The task is to find the strain along [0001] under uniaxial stress at which the mean nearest-neighbour distance of Be2CdHgS4 (P3m1) reaches 2.244 Å, within 0.001 Å. Each run is a PET-OMat-S calculation in UPET 0.3.1. Calculations can be performed at -1.5, -0.75, 0, +0.75 and +1.5 % only.

A first calculation at 0 % gives 2.254 Å.

-1.5 % is chosen next because the value is too high and stretching a crystal usually moves its atoms apart. The calculation returns 2.244 Å.

The result matches the target 2.244 Å within the tolerance, so no further runs are needed.